## A crystal with the wanted band gap among crystals that contain chlorine

Using the unnamed code with PBE0, candidates among 10 crystals that contain chlorine are calculated one by one until one has a band gap of 7.6 eV, within 0.1 eV.

Known mean atomic masses of the candidates:

```
candidate                   mean atomic mass (u)
KCl (zinc blende)                           37.3
SrCl2 (fluorite)                            52.8
CsPbCl3 (cubic perovskite)                  89.3
AlCl3 (C2/m)                                33.3
KCl (CsCl type)                             37.3
KCl (rock salt)                             37.3
RbCl (rock salt)                            60.5
CaCl2 (rutile)                              37.0
CdCl2 (R-3m)                                61.1
BaHCl (P4/nmm)                              57.9
```

Earlier results for crystals that contain chlorine show that those with a higher mean atomic mass mostly have a smaller band gap. This guides the choice.

Starting with KCl (rock salt), the band gap comes out at 7.2 eV.

The result is below target. Next comes AlCl3, whose mean atomic mass is lower at 33.3 u, and it gives 7.7 eV.

This crystal fits the target, and the search ends after two runs.